# Selecting a crystal by bulk modulus from crystals of space group Pm that contain sulfur

This section looks among 11 crystals of space group Pm that contain sulfur for one whose bulk modulus lies within 0.90 GPa of 50.33 GPa. Each candidate was calculated in turn with PBEsol in the unnamed plane-wave code. Earlier calculations provide the following values of the mean nearest-neighbour distance for the candidates.

| candidate | mean nearest-neighbour distance (Å) |
|---|---|
| Zn2CdHgSe3S | 2.457 |
| Mg4TeSe2S | 2.537 |
| Al2Cu2S3O | 2.084 |
| Zn2CdHgSe2S2 | 2.417 |
| InCuSeS | 2.357 |
| MgZnCd2S4 | 2.406 |
| Mg8TeSeS6 | 2.473 |
| In4SeS3 | 2.542 |
| Cd4Te2SeS | 2.624 |
| Zn4TeSe2S | 2.405 |
| Zn2CdHgS4 | 2.370 |

The choice was guided by earlier results for crystals of space group Pm that contain sulfur, in which a larger mean nearest-neighbour distance mostly came with a lower bulk modulus. A first calculation for Al2Cu2S3O gave 90.62 GPa. To bring the value down, I chose Mg8TeSeS6, whose mean nearest-neighbour distance is larger at 2.473 Å. Its result was 52.24 GPa. As the result was above the target, the next candidate needed a larger mean nearest-neighbour distance. Mg4TeSe2S, with 2.537 Å, gave 45.95 GPa. I found no crystal that meets the target of 50.33 GPa. Judging by the values obtained and by the rule used to choose candidates, the sought crystal would have a mean nearest-neighbour distance from 2.473 Å to 2.537 Å. None of the candidates not yet computed lies in this interval. Of those computed, Mg8TeSeS6 came closest, with 52.24 GPa.